We have 12 crystals that contain oxygen and want one with a density of 8.70 g/cm³, within 0.20 g/cm³. The density is calculated for one candidate at a time, with PBEsol using GPAW.

The mean atomic mass is already known for every candidate and is listed in the table below.

```
candidate	structure	mean atomic mass (u)
V2ZnO6	C2/m	29
SiPbO3	cubic perovskite	57
NbCrTe2O10	P4	40
BaCaZrNbO6	F-43m	46
ZrHf3O8	P-42m	63
TaBiO4	P-4m2	76
Mg2ZrSiO6	Pmm2	26
La2PtO4	I4/mmm	77
Y2HfSiO7	Cm	45
TiCu2WO6	R-3	45
HfNbO4	I4_1/a	56
Y2TaNbO8	C2	48
```

Earlier results for crystals that contain oxygen show that those with a higher mean atomic mass mostly have a higher density, and this guides the choice of candidates.

For the first candidate, Mg2ZrSiO6, the density is 3.69 g/cm³. Below the target: a higher mean atomic mass is needed, and ZrHf3O8, at 63 u, gives 9.54 g/cm³. Joining the last two results with a straight line points to a mean atomic mass near 58 u. The closest remaining candidate is SiPbO3, at 57 u, which yields 9.20 g/cm³. A straight line through the last two results puts the target at a mean atomic mass of about 48 u. Of the remaining candidates, Y2TaNbO8 comes nearest, with 48 u, and gives 6.68 g/cm³. A linear estimate from the two most recent results suggests a mean atomic mass of roughly 55 u. The closest candidate left is HfNbO4, at 56 u, which yields 8.66 g/cm³. Since the result lies within the tolerance of the target, this is the crystal we were searching for.